## Matching a set maximum atomic spin moment within a group of crystals that contain lutetium

A maximum atomic spin moment of 0.720 μB, within 0.060 μB, is sought among 8 crystals that contain lutetium. Candidates are calculated one after another with r2SCAN in VASP. The crystal structures had been relaxed with PBEsol before these calculations. Earlier calculations provide the density of states near the Fermi level of all candidates. They are collected in the table below.

| candidate | structure | DOS within 0.2 eV of the Fermi level (states/eV per atom) |
|---|---|---|
| LuVHg | I4mm | 0.4 |
| LuMn2AlAs | I4mm | 0.5 |
| CeLuMgGe2 | Cmmm | 0.8 |
| LuScMn2O6 | P-3m1 | 0.1 |
| LuZnFeO4 | R3m | 0.2 |
| LuMn2Sb2 | P-3m1 | 0.5 |
| LuFe2 | cubic Laves | 0.8 |
| LaLuFe2O6 | R32 | 0.3 |

For crystals that contain lutetium, earlier results link a higher density of states near the Fermi level with a smaller maximum atomic spin moment in most cases. The choice of the next candidate followed this rule.

1. The search starts with LuScMn2O6. The result is 3.723 μB.
2. The result is too high. The next crystal, CeLuMgGe2, has a higher density of states near the Fermi level of 0.8 states/eV per atom. It yields 0.753 μB.

This crystal is the one sought. The search needed two runs in total.